The target was a mean nearest-neighbour distance of 1.563 Å, with a tolerance of 0.010 Å, and the candidates were 8 crystals with the wurtzite structure that contain nitrogen. Each run used r2SCAN in the unnamed code and covered a single candidate. The mean atomic mass of each candidate was already known and was listed in the table below.

```
candidate  mean atomic mass (u)
GaN                        41.9
NbN                        53.5
WN                         98.9
AlN                        20.5
LaN                        76.5
TaN                        97.5
BN                         12.4
InN                        64.4
```

Earlier data on crystals with the wurtzite structure that contain nitrogen showed a higher mean atomic mass mostly paired with a larger mean nearest-neighbour distance. The next candidate was chosen with this in mind.

Starting with WN, we found a mean nearest-neighbour distance of 1.992 Å.

Being too high, the result led to the choice of GaN, a crystal with a lower mean atomic mass of 41.9 u, which yielded 1.946 Å.

Since the last result was too high, a candidate with a lower mean atomic mass was taken. For BN (12.4 u), 1.561 Å was obtained.

The value was close enough to 1.563 Å, and the search stopped with this crystal.